Using ABINIT and PBEsol, we search for the pressure at which Nb (bcc) reaches a change in volume per atom of -2.6 % within 0.3 %. Calculations are available only at the following settings: 5, 10, 15 and 20 GPa.

The first run, at 10 GPa, gives -4.9 %. This is too low. With one point we cannot tell which way to go, so a second run is made at 15 GPa. It gives -7.0 %. From a linear estimate based on the last two results, the target lies near 4.5 GPa. At 5 GPa, the closest setting, the result is -2.6 %. With this result inside the tolerance, the search ends after three runs.